The task is set for MgZnO2 (R3m). At which biaxial strain in the (0001) plane does its mean nearest-neighbour distance come to 1.9762 Å, within 0.0006 Å? Calculations with rigid-ion Morse in LAMMPS are used to answer this. Calculations can be carried out at 0, +0.5, +1 and +1.5 %, and at no other settings.

The first run is made at 0 %. It gives 1.9681 Å. +0.5 % is chosen next. The reason is that the current value is too low and stretching a crystal usually moves its atoms apart. The run at +0.5 % gives 1.9713 Å. The last two runs are joined by a straight line. It meets the target at about +1.27 %. At +1.5 %, the nearest setting, 1.9776 Å is found. The target lies between the results at +0.5 % and +1.5 %. So +1 % is tried next, between them. It gives 1.9745 Å. No setting meets the tolerance. The target of 1.9762 Å lies between the results of +1 % and +1.5 %, which are neighbours among the available settings. Neither result is close enough. The nearest is obtained with +1.5 %, at 1.9776 Å. A straight line between the two results reaches the target at about +1.27 %.